## Selection of a crystal by minimum direct gap from crystals of space group Cm that contain nitrogen

Among 8 crystals of space group Cm that contain nitrogen, a crystal with a minimum direct gap of 0.434 eV, within 0.080 eV, was sought by calculating the minimum direct gap of one candidate after another with r2SCAN+rVV10 in the unnamed plane-wave code.

The table below gives the known mean atomic mass of every candidate.

```
candidate      mean atomic mass (u)
AgCNO                          37.5
NaLi2Sc3N3Cl3                  26.7
Al3B4N7                        15.9
CuCNO                          26.4
NaCNO                          16.3
AlGa2BN4                       29.2
SiGeN2O                        28.9
AlGa3PN3                       38.6
```

Among crystals of space group Cm that contain nitrogen, a higher mean atomic mass has in earlier results mostly gone with a smaller minimum direct gap, which served as a guide in choosing the next candidate.

For CuCNO, the first crystal calculated, the minimum direct gap is 2.820 eV.

As the value is above the target, AlGa3PN3 is chosen next for its higher mean atomic mass of 38.6 u, and it gives 0.428 eV.

Its result meets the target of 0.434 eV within the tolerance, which identifies it as the crystal sought.